The aim is to find, among 8 films with (10-10) faces, one with a surface energy of 3.46 J/m² ± 0.09 J/m². Candidates are calculated one by one with PET-OMAD-S in UPET.

Earlier calculations provide the mean nearest-neighbour distance for all candidates. They are listed here.

| candidate | crystal structure | film | mean nearest-neighbour distance (Å) |
|---|---|---|---|
| Pt2Si(10-10) | P-62m | 22.5 Å | 2.405 |
| CuRu(10-10) | R-3m | 4.5 Å | 2.468 |
| CuCl(10-10) | wurtzite | 9.7 Å | 2.240 |
| CdSe(10-10) | wurtzite | 14.9 Å | 2.597 |
| LiAuSn(10-10) | P6_3/mmc | 8.2 Å | 2.771 |
| TaNb2C3(10-10) | P-3m1 | 5.4 Å | 2.057 |
| AlIn2P3(10-10) | P-3m1 | 6.6 Å | 2.526 |
| TaN(10-10) | P-62m | 12.0 Å | 2.069 |

Among films with (10-10) faces, earlier results link a larger mean nearest-neighbour distance to a lower surface energy in most cases. We use this to choose.

We start with LiAuSn(10-10), which gives 1.05 J/m².

To bring the value up, a crystal with a smaller mean nearest-neighbour distance is chosen. This is CuCl(10-10) (2.240 Å), which gives -0.10 J/m².

CuCl(10-10) did not follow the expected trend. Its result moved away from the target, so the mean nearest-neighbour distance does not explain everything. The search continues. To bring the value up, a crystal with a smaller mean nearest-neighbour distance is chosen. This is TaNb2C3(10-10) (2.057 Å), which gives 3.49 J/m².

This is the crystal sought. The search ends after three runs.